Finding a target effective electron mass among crystals of two elements

Which of 11 crystals of two elements has an effective electron mass of 0.30 mₑ, within 0.02 mₑ? The effective electron mass is calculated with PBE+D3 in GPAW, one candidate at a time.

Values of the band gap for all candidates, known from earlier calculations, are given here.

```json
[
  {"candidate": "BN", "structure": "zinc blende", "band gap (eV)": 4.471},
  {"candidate": "GaSe", "structure": "R3m", "band gap (eV)": 0.721},
  {"candidate": "Li2Te", "structure": "antifluorite", "band gap (eV)": 2.438},
  {"candidate": "GaP", "structure": "wurtzite", "band gap (eV)": 1.327},
  {"candidate": "InP", "structure": "wurtzite", "band gap (eV)": 0.645},
  {"candidate": "ZnF2", "structure": "rutile", "band gap (eV)": 3.462},
  {"candidate": "AuI", "structure": "P4_2/ncm", "band gap (eV)": 1.342},
  {"candidate": "SiC", "structure": "zinc blende", "band gap (eV)": 1.360},
  {"candidate": "K2Te", "structure": "antifluorite", "band gap (eV)": 2.215},
  {"candidate": "AuBr", "structure": "P4_2/ncm", "band gap (eV)": 1.477},
  {"candidate": "AlP", "structure": "wurtzite", "band gap (eV)": 1.951}
]
```

Earlier data on crystals of two elements show a tendency that helps here. Those with a larger band gap mostly also have a larger effective electron mass, and the next candidate is chosen accordingly.

The first candidate is ZnF2, with an effective electron mass of 0.43 mₑ.

Since the result lies above the target, we turn to a crystal with a smaller band gap. This is K2Te, at 2.215 eV, and it gives 0.30 mₑ.

This crystal meets the target of 0.30 mₑ, and the search stops after two runs.